Adjusting the share of Ga replaced by In to bring AlGa2P3 (Imm2) to a target lattice parameter c

Search for the share of Ga replaced by In that brings the lattice parameter c of AlGa2P3 (Imm2) to 5.531 Å, within 0.020 Å, using r2SCAN calculations in the unnamed code. The available settings are 0, 25, 50, 75 and 100 %. No runs are possible between or beyond them.

Run 1, at 100 %, gives 5.762 Å. An end setting was used first and its value is too high. Only one side is left to search, and 50 % comes next, with 5.619 Å.

The last two runs, joined by a straight line, meet the target at roughly 19 %. Using 25 %, the nearest available, gives 5.529 Å. Inside the tolerance, so search finished. Total: three runs.

Summary of the runs above, earliest first.

```
share replaced (%)  c (Å)
100                 5.762
50                  5.619
25                  5.529
```